To identify a crystal with a Debye temperature of 387 K (tolerance 9 K) among 11 crystals that contain molybdenum, PET-MAD-S 1.6 calculations were run in UPET for one candidate at a time.

The following table gives the mean atomic mass of each candidate, which was available beforehand.

```
candidate   structure  mean atomic mass (u)
WMoO6          P4/nmm                 46.97
RhIrMo6         P-4m2                108.85
WMoSi4           Cmmm                 65.36
W2MoSi6          C222                 70.24
IrMo7            Pm-3                107.98
La2TiMoN4       P-6m2                 59.71
Mo2AsP          P-6m2                 74.45
Ta4WMoC2N4         Cm                 90.30
W2MoSi3Ge3         Cm                 85.09
HfNb2MoN4          Cm                 64.53
WMoBiP3            Cm                 96.95
```

Among crystals that contain molybdenum, earlier results showed that the Debye temperature was mostly lower where the mean atomic mass was higher, and candidates were chosen accordingly. A first calculation for Mo2AsP yielded a Debye temperature of 538 K. Since the value exceeded the target, the next candidate had a higher mean atomic mass. This was IrMo7 (107.98 u), which gave 390 K. This matched the target of 387 K within the tolerance, so this crystal was the one being looked for.